So, for ZrNbCN (R3m): which strain along [11-20] under uniaxial stress brings its density to 7.57 g/cm³, to within 0.01 g/cm³? We'll work it out with PBEsol, using VASP 6.6.1. Keep in mind that the choices are 0, +1, +2 and +3 %. We can't do a run at any other setting.

At 0 %, the result is 7.60 g/cm³. The value so far is too high, and we know that stretching a crystal usually lowers its density. That points us to +1 %, which gives 7.57 g/cm³. That lands inside the tolerance around the target of 7.57 g/cm³, so we stop.